Using the unnamed code with r2SCAN, candidates among 12 crystals that contain aluminium are calculated one by one until one has a minimum direct gap of 3.987 eV, within 0.100 eV. Each candidate already has a calculated volume per atom. These are:

```
candidate     structure  volume per atom (Å³)
Sc3Al5N8             Pm                11.775
Al4CdAs4Te          R3m                24.869
AlAuSe2           I-42d                24.215
Al6AsN5            P31m                11.903
InAlN2            P-3m1                12.551
Al2TeSeS             Cc                27.320
Ca2TaAlO6         Fm-3m                11.274
AlP            P4_2/mnm                21.498
AlGa2In2N5        I-4m2                12.717
Ba2Al3GaO8           P3                15.148
Y3Al2GaIn2N8         Cm                12.167
AlGa2As3          I-4m2                22.800
```

Earlier results for crystals that contain aluminium show that those with a larger volume per atom mostly have a smaller minimum direct gap. This guides the choice.

The first calculation, for Y3Al2GaIn2N8, gives 1.961 eV. The result lies below the target. The next candidate therefore has a smaller volume per atom: Ca2TaAlO6, at 11.274 Å³, which gives 4.149 eV. The result is above target. Next comes Al6AsN5, whose volume per atom is larger at 11.903 Å³, and it gives 3.480 eV. To bring the value up, Sc3Al5N8 is chosen (volume per atom 11.775 Å³, smaller). Result: 3.984 eV. This is the crystal that was looked for, so the search stops here.